### The pressure at which ZrB2 (P6/mmm) reaches the elastic constant C11 I was after

Using PBEsol in VASP 6.6.1, I looked for the pressure at which the elastic constant C11 of ZrB2 (P6/mmm) equals 633.11 GPa to within 3.00 GPa. Only the following settings could be computed: 0, 2.5, 5, 7.5 and 10 GPa.

I started at 0 GPa and got 585.82 GPa. Because I had started at an extreme setting and fallen short, there was only one direction left to go. I moved to 5 GPa and obtained 618.41 GPa. By a straight line through the last two points, the target should lie around 7.3 GPa. At 7.5 GPa, the nearest setting, the result is 634.31 GPa. This falls within the tolerance, and I stopped there.